A search over the strain along [001] under uniaxial stress for a given uniaxial stress of BaS (rock salt)

For BaS (rock salt), the question was which strain along [001] under uniaxial stress would bring the uniaxial stress to −1.1 GPa, within 0.2 GPa. Runs with PET-MAD-S 1.6 in UPET were made to settle it. Runs could be carried out only at -2, -1, +1 and +2 %, so the search was restricted to these settings.

We began at +2 % and obtained 1.6 GPa. The result so far was too high. Since more stretching needs more tensile stress, the next run used −1 %, which gave −1.0 GPa. This was within the tolerance of the target, and the search ended after two runs.